### A crystal with a chosen substitution energy from among cerium-doped crystals

Which of 12 cerium-doped crystals has a substitution energy of 2.193 eV, within 0.200 eV? Calculations with PET-OMat-S in UPET answer this, one candidate at a time. Previous calculations have already established the distance to the site's neighbours of the candidates, and these values are listed here.

```json
[
  {"candidate": "Si2GeN4", "crystal structure": "Pm", "defect": "Ce-doped, cell of 42 atoms", "mean distance to neighbours (Å)": 2.167},
  {"candidate": "Al3InO6", "crystal structure": "R3", "defect": "Ce-doped, cell of 40 atoms", "mean distance to neighbours (Å)": 2.253},
  {"candidate": "HfO2", "crystal structure": "P2_1/c", "defect": "Ce-doped, cell of 24 atoms", "mean distance to neighbours (Å)": 2.281},
  {"candidate": "Al2O3", "crystal structure": "R-3", "defect": "Ce-doped, cell of 40 atoms", "mean distance to neighbours (Å)": 2.246},
  {"candidate": "ScInO3", "crystal structure": "R3c", "defect": "Ce-doped, cell of 40 atoms", "mean distance to neighbours (Å)": 2.279},
  {"candidate": "SiGeSnN4", "crystal structure": "P2_1/m", "defect": "Ce-doped, cell of 28 atoms", "mean distance to neighbours (Å)": 2.186},
  {"candidate": "LaAuPb", "crystal structure": "P6_3mc", "defect": "Ce-doped, cell of 24 atoms", "mean distance to neighbours (Å)": 3.530},
  {"candidate": "HfSi5N8", "crystal structure": "Pm", "defect": "Ce-doped, cell of 42 atoms", "mean distance to neighbours (Å)": 2.164},
  {"candidate": "La2O3", "crystal structure": "P-3m1", "defect": "Ce-doped, cell of 30 atoms", "mean distance to neighbours (Å)": 2.474},
  {"candidate": "In2O3", "crystal structure": "R-3c", "defect": "Ce-doped, cell of 30 atoms", "mean distance to neighbours (Å)": 2.332},
  {"candidate": "Si3N4", "crystal structure": "P31c", "defect": "Ce-doped, cell of 28 atoms", "mean distance to neighbours (Å)": 2.160},
  {"candidate": "LaAgO2", "crystal structure": "R-3m", "defect": "Ce-doped, cell of 28 atoms", "mean distance to neighbours (Å)": 2.311}
]
```

Earlier results for cerium-doped crystals show that those with a larger distance to the site's neighbours mostly have a lower substitution energy. This guides the choice among the candidates. We begin with Ce-doped LaAgO2, for which the calculation gives -0.367 eV. Since the result falls short of the target, we turn to a smaller distance to the site's neighbours and take Ce-doped Si3N4, with 2.160 Å, which gives 2.300 eV. This meets the target 2.193 eV within the tolerance, and the search among the crystals concludes after two runs.